## Control of change in volume per atom in BaF2 (fluorite) by pressure

At which pressure does the change in volume per atom of BaF2 (fluorite) come to −6.6 %, within 0.4 %? This question is addressed by PBEsol calculations performed with GPAW. No settings other than 2.5, 5, 7.5 and 10 GPa were included in the calculations.

A first run is performed at 7.5 GPa and gives −9.2 %. The value is too low. Since one run alone does not show which way to proceed, a further run is made at 5 GPa, which yields −6.7 %. As this matches −6.6 % within the tolerance, the procedure is complete after two runs.